Among 13 films that contain fluorine, I looked for one with an electron affinity of 1.363 eV, within 0.200 eV. I calculated the electron affinity with PBEsol in Quantum ESPRESSO 7.5, one candidate at a time. From earlier calculations I already have the mean nearest-neighbour distance of every candidate. They are listed here:

```
candidate        crystal structure                     film  mean nearest-neighbour distance (Å)
CsRbNiF6(110)                F-43m                    6.1 Å                               2.0335
CoF2(100)                   rutile                    4.6 Å                               1.9477
BaIF(100)                   P4/nmm                    9.2 Å                               2.8749
Sc3C2F(11-20)                P-3m1                    6.6 Å                               2.1149
ZrNF(110)             half-Heusler                    5.5 Å                               2.1671
CsRbTiF6(11-20)               P3m1                    9.1 Å                               2.0846
Sr3Cl2F4(111)                    –  10 Å, Cl at the surface                               2.5628
CdPbF4(001)                      –   8 Å, Cd at the surface                               2.2718
BaSrNF(11-20)                  R3m                    3.8 Å                               2.3853
PdF4(100)                   I4_1md                   13.2 Å                               1.8961
SrCaF4(11-20)                 R-3m                    5.9 Å                               2.3220
SrF2(110)                 fluorite                   12.2 Å                               2.4370
BaNiF4(010)                 Cmc2_1                   14.4 Å                               2.0825
```

In my earlier results for films that contain fluorine, those with a larger mean nearest-neighbour distance mostly have a smaller electron affinity. I used this to guide the choice, but only within films that contain fluorine.

For the first candidate, ZrNF(110), I obtained 2.394 eV. The value lies above the target, so I went on to CdPbF4(001), whose mean nearest-neighbour distance is larger (2.2718 Å). It gave 3.642 eV. The result for CdPbF4(001) moved away from the target, against the rule of thumb, so the mean nearest-neighbour distance is not all that counts here. I carried on with the search regardless. Since the result was too high, the next candidate needed a larger mean nearest-neighbour distance. I chose SrF2(110), with 2.4370 Å, and got 0.923 eV. Following a straight line through the last two results leads to a mean nearest-neighbour distance of about 2.4103 Å. I ran BaSrNF(11-20), the nearest remaining candidate at 2.3853 Å, and obtained 1.454 eV. This crystal is the one I was looking for, so the search ends here.